### Searching among crystals of space group P-3m1 for a target band gap

Which of these 9 crystals of space group P-3m1 has a band gap of 2.464 eV, give or take 0.040 eV? We work through them one by one with HSE06+D3(BJ)-ATM runs in the unnamed code. The crystal structures were relaxed beforehand with PBEsol. The candidates with their known mean atomic mass:

```
candidate  mean atomic mass (u)
Sm2TeS2                    98.5
Y2InN3                     55.8
Mg2ZnO3                    27.0
ScGaCu2O4                  38.2
Sc2InN3                    41.1
GaInCu2O4                  47.0
AlGaCu2O4                  36.0
Nd2TeS2                    96.0
La2TeS2                    93.9
```

Earlier work on crystals of space group P-3m1 suggests a rule of thumb: where the mean atomic mass is higher, the band gap is mostly smaller. We follow it here.

We started with AlGaCu2O4. Its band gap comes out at 2.844 eV. The last result is above the target, so the search moves to a higher mean atomic mass. GaInCu2O4, with 47.0 u, gives 1.811 eV. Drawing a straight line through the two latest points suggests a mean atomic mass near 40.0 u. So next is Sc2InN3 (41.1 u): 2.147 eV. The linear estimate points to a mean atomic mass of about 35.5 u. Closest among the rest is ScGaCu2O4, with 38.2 u. Result: 2.481 eV. That settles it: this is the crystal we were looking for.